### Going through crystals of space group Cc for one with the wanted effective electron mass

Goal: find which of 8 crystals of space group Cc has an effective electron mass of 0.794 mₑ, within 0.010 mₑ. We calculate the effective electron mass one candidate at a time with r2SCAN in VASP 6.6.1. The crystal structures were relaxed beforehand with PBE.

Each candidate's minimum direct gap is known from previous calculations and listed below.

| candidate | minimum direct gap (eV) |
|---|---|
| SnSiO4 | 3.475 |
| SnO2 | 2.608 |
| SiGeN2O | 4.237 |
| Na3WN3 | 2.046 |
| GeO2 | 3.999 |
| SiO2 | 6.169 |
| InP3O9 | 5.074 |
| GeSeS | 2.436 |

The choice is guided by earlier results for crystals of space group Cc, where a larger minimum direct gap mostly came with a smaller effective electron mass. Run 1 is SnO2, and the effective electron mass comes out as 0.488 mₑ. Too low, so we chose Na3WN3, with a smaller minimum direct gap of 2.046 eV. It gives 0.788 mₑ. That settles it: this is the crystal we were looking for.